### Finding the share of In replaced by Ga at which In2AsN (Pmc2_1) reaches a target lattice parameter c

Question: what share of In replaced by Ga gives In2AsN (Pmc2_1) a lattice parameter c of 6.38 Å, within 0.02 Å? The runs below use PBEsol as implemented in VASP. Runs are available at 0, 25, 50, 75 and 100 % and at no other settings.

Run one, at 50 %: 6.29 Å. Too low so far. I probe 75 % to see which way the value moves, and obtain 6.07 Å. The last step went the wrong way, so I try 25 %, on the other side. It gives 6.33 Å. Since the last step helped but did not suffice, I go further, to 0 %, and obtain 6.38 Å. This meets the target within the tolerance, which ends the search after four runs.